A minimum optical phonon frequency of 93.7 cm⁻¹, within 2.0 cm⁻¹, is wanted from one of 12 crystals of space group Pmm2. Calculations with EAM in LAMMPS 22 Jul 2025 test the candidates one after another. Earlier calculations give the volume per atom of each candidate:

| candidate | volume per atom (Å³) |
|---|---|
| Fe2CoNi4Pt | 11.353 |
| ZrNi6Mo | 12.220 |
| FeCo2Pt | 11.601 |
| Fe3CoNi7Pd | 11.505 |
| FeCo2Pd | 12.228 |
| FeCoPd | 12.689 |
| Co3Ni2Pd3 | 12.682 |
| FeCo2Ni | 11.154 |
| Fe2CoCu3Pt2 | 12.019 |
| Fe3Co4Pd4Pt | 12.863 |
| Fe3CoNi5Pd3 | 12.250 |
| Fe2Ni2AuPt3 | 13.043 |

For crystals of space group Pmm2, earlier results show that a larger volume per atom mostly goes with a lower minimum optical phonon frequency. This guides the choice.

The first candidate is FeCo2Ni. Its minimum optical phonon frequency comes out as 116.5 cm⁻¹.

Since the value is too high, the next candidate has a larger volume per atom. That is Fe2CoCu3Pt2, with 12.019 Å³. Its result is 92.9 cm⁻¹.

So this crystal is the one. The search took two runs.